CdF2 (fluorite): finding the pressure that gives the wanted volume per atom

Which pressure brings the volume per atom of CdF2 (fluorite) to 12.6 Å³, give or take 0.1 Å³? The calculations below, done with WC in SIESTA 5.4.2, settle it. Keep in mind that calculations could only be done for 0, 3, 6, 9 and 12 GPa.

Starting at 0 GPa, the result is 12.8 Å³.

The value so far is too high. Since pressure lowers the volume per atom, the next setting to try is 3 GPa, which gave 12.6 Å³.

Close enough: the result is within tolerance, and two runs were needed in total.